Among 8 films with (110) faces, one is sought whose electron affinity equals 3.7 eV to within 0.1 eV. Candidates are calculated one by one with HSE06 in VASP. The geometries come from an earlier relaxation with PBEsol.

Earlier calculations give the band gap for every candidate. The values are as follows.

```
candidate    crystal structure    film  band gap (eV)
TiO2(110)               rutile  13.0 Å           3.63
NaBS2(110)              P2_1/c   8.5 Å           3.13
ScInN2(110)             P4/mmm   9.1 Å           0.96
HfPtGe(110)       half-Heusler  10.8 Å           0.33
NaI(110)             rock salt   9.1 Å           4.28
PbTe(110)            rock salt   9.2 Å           1.35
CsF(110)             rock salt  12.8 Å           5.69
BaTe(110)            rock salt  14.7 Å           2.03
```

For films with (110) faces, earlier results indicate that the electron affinity is mostly smaller where the band gap is larger. This serves as a guide.

1. The calculation for NaBS2(110), the first candidate, yields 2.7 eV.
2. The result falls short of the target. The next candidate should have a smaller band gap, and PbTe(110), at 1.35 eV, is chosen. It yields 3.7 eV.

This is the crystal sought. The search ends after two runs.